### Selecting one of the point defects in crystals that contain oxygen by its defect formation energy

Which of 9 point defects in crystals that contain oxygen has a defect formation energy of 4.35 eV, within 0.08 eV? To answer this, we calculate the defect formation energy of one candidate after another with vdW-DF-cx in SIESTA.

Earlier work has established the outward shift of the neighbours of all candidates. The values are as follows.

```
candidate,crystal structure,defect,mean outward shift of neighbours (Å)
NiSnCl2O2,Pmm2,"O vacancy (site 2 of 2), cell of 23 atoms",-0.004
Li8PbO6,R-3,"Li vacancy (3-fold site), cell of 29 atoms",0.181
LiCu3O2,R-3m,"Li vacancy, cell of 23 atoms",-0.217
NiO,P4_2/mmc,"O vacancy, cell of 31 atoms",-0.145
Sn3PbO8,Cmmm,"O vacancy (site 1 of 3), cell of 23 atoms",-0.027
KCaCO3F,P-6m2,"K vacancy, cell of 27 atoms",0.130
Ba2TiPbO6,Fm-3m,"Pb-on-Ba antisite, cell of 30 atoms",0.009
ZrTi2Pb3O9,Pm,"Pb vacancy (8-fold site), cell of 29 atoms",0.205
MgZn2O3,I-4m2,"O vacancy (next to 4 Zn), cell of 29 atoms",-0.250
```

Among point defects in crystals that contain oxygen, a larger outward shift of the neighbours has mostly gone together with a higher defect formation energy in earlier results. We use this tendency to choose among the candidates.

We begin with the O vacancy in Sn3PbO8, for which the calculation gives 2.48 eV.

The result falls short of the target. We therefore turn to the Pb vacancy in ZrTi2Pb3O9, whose outward shift of the neighbours is larger at 0.205 Å, and obtain 4.56 eV.

A straight line through the last two results puts the target at an outward shift of the neighbours of about 0.182 Å. Of the remaining candidates, the Li vacancy in Li8PbO6 comes nearest (0.181 Å), and it gives 4.35 eV.

This meets the requirement, and the search is complete after three runs.